# Search for an elastic constant C11 target among crystals that contain manganese

Among 13 crystals that contain manganese, a crystal is sought whose elastic constant C11 is 164.4 GPa ± 10.0 GPa. Candidates are calculated one by one with LDA in VASP.

The table lists the formation energy of each candidate as obtained in earlier calculations.

```
candidate  structure  formation energy (eV/atom)
MnCrGe2      Heusler                      0.0903
Sr2TiMnO6     P4/mmm                     -3.1163
MnCoAgSn       F-43m                      0.2708
MnFe2      CdI2 type                     -0.0772
TaMnAlIr       F-43m                     -0.6035
MnNi2      CdI2 type                      0.0140
MnCo2Si      Heusler                     -0.4260
Mn2FeNi       P4/mmm                     -0.0283
MnZn2Ni       P4/mmm                     -0.0352
Ti2MnCr      Heusler                     -0.0981
MnPd       CsCl type                      0.1612
Mn2AuPd      Heusler                      0.2340
MnCrAl2      Heusler                     -0.0412
```

Among crystals that contain manganese, a higher formation energy has in earlier results mostly gone with a lower elastic constant C11. The choice of candidates follows this rule.

1. The first run, on MnNi2, yields 474.6 GPa.
2. The value is above the target, which calls for a higher formation energy. MnCoAgSn, at 0.2708 eV/atom, gives 151.3 GPa.
3. A straight line through the last two results puts the target at a formation energy of about 0.2604 eV/atom. Of the crystals left, Mn2AuPd comes nearest, with 0.2340 eV/atom, and gives 161.7 GPa.

This crystal is the one sought, and the search ends after three runs.